## Volume per atom screening across crystals of space group P-3m1

This section searches 10 crystals of space group P-3m1 for one with a volume per atom of 19.619 Å³ to within 0.700 Å³, calculating the volume per atom of each candidate in turn with r2SCAN+SOC in the unnamed plane-wave code.

Each candidate is listed with its mean atomic mass, which is already known.

```
candidate,mean atomic mass (u)
Ta2Nb4C3,86
Nb3C2,61
InAuSn2,137
In3Ni2,92
Y3Mg2Sn,72
Rb2LiAu3,128
In3Rh2,110
In3Ir2,146
VMo3N4,49
TaMo3N4,66
```

The selection uses a trend seen in earlier results for crystals of space group P-3m1: a higher mean atomic mass mostly comes with a larger volume per atom.

First, Nb3C2 is calculated, giving 13.079 Å³.

The value is below the target. The next candidate, In3Ni2, has a higher mean atomic mass (92 u) and gives 17.587 Å³.

A straight line through the last two results puts the target at a mean atomic mass of about 106 u. Of the remaining candidates, In3Rh2 comes nearest (110 u). It gives 19.159 Å³.

This is within the tolerance of the target, so this crystal is the one sought.